On the choice of biaxial strain in the (10-10) plane that gives BaZnCO3F2 (P6_3/m) a desired minimum direct gap

The question here is at which biaxial strain in the (10-10) plane the minimum direct gap of BaZnCO3F2 (P6_3/m) reaches 5.12 eV, within 0.01 eV, and calculations with PBEsol in Quantum ESPRESSO are used to answer it. Runs are possible at no settings other than -3, -1.5, 0, +1.5 and +3 %, so the question can be answered only to within the spacing of this set.

At 0 %, the starting point, the result is 5.03 eV.
As the result is too low and one run is not enough to tell the direction, we try +1.5 % next, which gives 4.97 eV.
Since the last change took the result further from the target, the next setting, -1.5 %, lies on the opposite side. It yields 5.08 eV.
Drawing a straight line through the last two points, one expects the target near -2.6 %. The run at -3 %, the nearest setting to this, yields 5.12 eV.
The result falls within the tolerance of the target, and the search is complete after four runs.